# Screening crystals that contain ruthenium for a target mean nearest-neighbour distance

The mean nearest-neighbour distance of 14 crystals that contain ruthenium is to be calculated with PET-OMat-S in UPET 0.3.1, one candidate at a time, until one meets 2.80 Å within 0.03 Å. For each candidate, the mean atomic mass is already available, as shown in the following table.

| candidate | structure | mean atomic mass (u) |
|---|---|---|
| TiAl3Ru2 | Pmmm | 55.16 |
| Co2Ru | CdI2 type | 72.98 |
| LiIn2Ru | Heusler | 84.41 |
| Co4PtRuSi6 | I-42m | 58.37 |
| Ti2TaRu3 | P4/mmm | 96.65 |
| NiIrRuSi6 | Imm2 | 57.83 |
| NiRhRu2 | Pmmm | 90.94 |
| Ti3Ru2Mo | P4/mmm | 73.62 |
| NiPdRu2Si8 | P2/m | 49.33 |
| RhRu5 | P-6m2 | 101.38 |
| NbRu4MoC6 | P-6m2 | 55.43 |
| HfRu3 | Cu3Au type | 120.42 |
| Zr6HfRuN8 | P2/m | 58.69 |
| RuWMoO9 | P4mm | 43.74 |

For crystals that contain ruthenium, earlier results indicate that the mean nearest-neighbour distance is mostly larger where the mean atomic mass is higher, and the search made use of this. The first candidate is NiRhRu2, whose mean nearest-neighbour distance comes out as 2.56 Å. With the result too low, the search moves to HfRu3, whose mean atomic mass of 120.42 u is higher, and obtains 2.79 Å. That places it within the tolerance, and the search concludes after two runs.